## Selection of a crystal by bulk modulus from crystals of four elements

This search runs through 15 crystals of four elements one at a time, calculating the bulk modulus with MACE-MPA-0+D3(BJ) in MACE, until one gives 146.2 GPa within 5.0 GPa.

Known values of the mean nearest-neighbour distance, from previous calculations, for all candidates:

```
candidate,mean nearest-neighbour distance (Å)
Y2ScAlO6 (P-6m2),2.0149
ScAl2InN4 (Pmmm),2.1552
KLaHf2O6 (Pmm2),2.1861
MgZnSiO4 (I2_12_12_1),1.7423
AlFeBi2O6 (R3),2.0210
ScAl2InSe6 (Cm),2.4939
La4ScIn3O12 (P-1),2.1882
Ga2Tl2TeSe3 (P3m1),2.6317
YGaCO (P6_3mc),2.0545
Ba5CaSb2N2 (I4/mmm),2.8452
SrHgPBr (Pmm2),2.7631
Ba3HfTi2O9 (Amm2),2.1104
AlGaBi2O6 (R-3),2.0251
GaInCu2O4 (P2/m),1.9081
Hf4TeSe6S (P3m1),2.6317
```

Among crystals of four elements, a larger mean nearest-neighbour distance has mostly gone with a lower bulk modulus in earlier results. The search uses this as a guide.

The search starts with Y2ScAlO6, which gives 157.0 GPa. Since the value is above the target, the search moves to a larger mean nearest-neighbour distance. YGaCO, at 2.0545 Å, yields 145.2 GPa. This matches 146.2 GPa within the tolerance. The search ends here.